Out of 13 crystals of three elements, we want the one with an elastic constant C11 of 73 GPa within 9 GPa. The elastic constant C11 comes from PET-MAD-S 1.6 calculations in UPET, done candidate by candidate. The table below lists the mean nearest-neighbour distance of each candidate, taken from earlier calculations.

| candidate | structure | mean nearest-neighbour distance (Å) |
|---|---|---|
| TaMoN2 | P-3m1 | 2.20 |
| Cd2PbF6 | I4/mmm | 2.38 |
| Ga2AsP | P-4m2 | 2.40 |
| Al2GaSb3 | I-4m2 | 2.67 |
| In4CuAg | I422 | 2.84 |
| K2AgBr3 | P-3m1 | 3.11 |
| Ga4Sb3P | P-43m | 2.51 |
| Y2TlAs3 | P-6m2 | 2.92 |
| Sn3Te2S | I4/mmm | 3.00 |
| Mg2ZnTl | F-43m | 3.03 |
| NiCu2O3 | P4_2/mmc | 1.90 |
| Ti2AlCu | I4/mmm | 2.76 |
| LiBiF6 | R-3 | 2.01 |

Earlier results for crystals of three elements show that those with a larger mean nearest-neighbour distance mostly have a lower elastic constant C11. We use this to guide the choice among the candidates.

The first candidate is Al2GaSb3. Its elastic constant C11 comes out as 92 GPa. Too high. The next candidate is Ti2AlCu, with a larger mean nearest-neighbour distance of 2.76 Å, and it gives 171 GPa. The result for Ti2AlCu moved away from the target, against the rule of thumb, so the mean nearest-neighbour distance is not all that counts. We carry on with the search. To bring the value down we choose a larger mean nearest-neighbour distance: K2AgBr3 has 3.11 Å and gives 30 GPa. A linear estimate from the last two results points to a mean nearest-neighbour distance of about 3.00 Å. The closest remaining candidate is Sn3Te2S, at 3.00 Å. It gives 69 GPa. This is within the tolerance, so the search ends with this crystal after four runs.